## Finding a target density among crystals of space group R-3m that contain tungsten

Goal: among 9 crystals of space group R-3m that contain tungsten, one with a density of 14.7 g/cm³, within 0.3 g/cm³. I run r2SCAN in the unnamed code on the candidates one after the other.

For each candidate I already have the mean atomic mass:

```
candidate,mean atomic mass (u)
Ta5W2C7,96.89
W3Mo,161.87
Nb2W3,147.47
HfWC2,96.59
W4Mo,166.26
W3N2,115.91
NaWO2,59.71
TiWC2,63.93
ZrWC2,74.77
```

For crystals of space group R-3m that contain tungsten, earlier results suggest that when the mean atomic mass is higher, the density is mostly higher as well. That guides my next pick.

Starting with W3N2, I get a density of 17.0 g/cm³. Too high. I moved to ZrWC2, whose mean atomic mass is lower (74.77 u), and got 10.8 g/cm³. Linear estimate: mean atomic mass about 100.65 u. Nearest remaining: Ta5W2C7, 96.89 u. Result: 14.8 g/cm³. This is within tolerance, so the search ends here after three runs.